## Films with (11-20) faces that contain nitrogen: locating a crystal with a prescribed surface energy

From 15 films with (11-20) faces that contain nitrogen, a crystal with a surface energy of 3.21 J/m², within 0.10 J/m², was sought. Each candidate was calculated individually with r2SCAN in VASP.

For each candidate, the mean nearest-neighbour distance was already available from earlier calculations and is listed here.

```
candidate         crystal structure    film  mean nearest-neighbour distance (Å)
TaN(11-20)                  WC type  13.2 Å                                2.179
CdSiSbN(11-20)                 P3m1   5.9 Å                                2.020
ScTaN2(11-20)              P6_3/mmc   6.1 Å                                2.071
GaInAsN(11-20)                 P3m1   3.8 Å                                2.031
InAlN2(11-20)                  P3m1   8.3 Å                                1.943
ZnGeN2(11-20)                   R3m   4.8 Å                                1.824
GaBN2(11-20)                   P3m1   5.7 Å                                1.555
ZrTiN2(11-20)                  R-3m   4.7 Å                                2.116
Zr2Ti2C3N(11-20)               R-3m   6.3 Å                                2.061
ScAlN2(11-20)                   R3m   8.2 Å                                1.910
HfMoN2(11-20)                 P-6m2   8.8 Å                                2.119
Zr2CN(11-20)                   R-3m   6.5 Å                                2.156
GaAlN2(11-20)                  P3m1   6.3 Å                                1.842
TaNbCN(11-20)                  P3m1   7.5 Å                                2.095
WN(11-20)                   WC type   7.1 Å                                2.135
```

Among films with (11-20) faces that contain nitrogen, earlier results showed that the surface energy was mostly higher where the mean nearest-neighbour distance was larger, and candidates were chosen accordingly.

The search began with ScTaN2(11-20), which gave 2.93 J/m². The value was below the target. A crystal with a larger mean nearest-neighbour distance, ZrTiN2(11-20) at 2.116 Å, was calculated next and yielded 2.91 J/m². The result for ZrTiN2(11-20) moved away from the target, against the rule of thumb, so the mean nearest-neighbour distance did not determine the outcome by itself. The search continued. The next candidate, Zr2CN(11-20), was chosen for its larger mean nearest-neighbour distance of 2.156 Å, because the previous value was too low. It gave 3.14 J/m². This crystal met the requirement, and the search ended after three runs.